# Finding the share of As replaced by Bi that gives YAs (rock salt) a chosen mean nearest-neighbour distance

We look for the share of As replaced by Bi that gives YAs (rock salt) a mean nearest-neighbour distance of 3.0076 Å, within 0.0100 Å, using PBEsol calculations in GPAW. The available runs cover 0, 25, 50, 75 and 100 % and nothing in between.

At 0 %, the first calculation yields 2.8721 Å. With the first run at an extreme setting already falling short, the search can move in one direction only. It continues with 50 % and obtains 3.0021 Å. This lies close enough to the target to end the search.